The aim was to find the share of Ba replaced by Sr at which Ba2ZrSnO6 (P4/mmm) has a lattice parameter c of 8.2256 Å, to within 0.0050 Å, using rigid-ion Morse calculations in LAMMPS 22 Jul 2025. Calculations are available only at 0, 25, 50, 75 and 100 %, so the answer is limited to these settings.

The first run, at 100 %, gives 8.2049 Å. With the first run at an extreme setting giving too low a value, there was only one way to go, and 75 % was run next, giving 8.2275 Å. The target, 8.2256 Å, is thus reached within the tolerance after two runs, and the search ends.